The aim here is to find the pressure that gives Al5AgS8 (F-43m) a minimum direct gap of 2.607 eV within 0.010 eV. All calculations were done with HSE06 in VASP 6.6.1. Before these calculations, I relaxed all structures with PBE. Only 0, 3, 6, 9 and 12 GPa can be used as settings.

At 0 GPa, the first calculation yields 2.321 eV. The value from the first run, taken at an end of the range, was too low. The settings left to try all lie on the same side of it. Of these, 6 GPa is next, with a result of 2.519 eV. Drawing a straight line through the two most recent results puts the target at roughly 8.7 GPa. The nearest setting I can use is 9 GPa. It gives 2.581 eV. That moved the result toward the target without reaching it, so the next run was further along, at 12 GPa. It yields 2.614 eV. This meets the target: at 12 GPa, the value is 2.614 eV.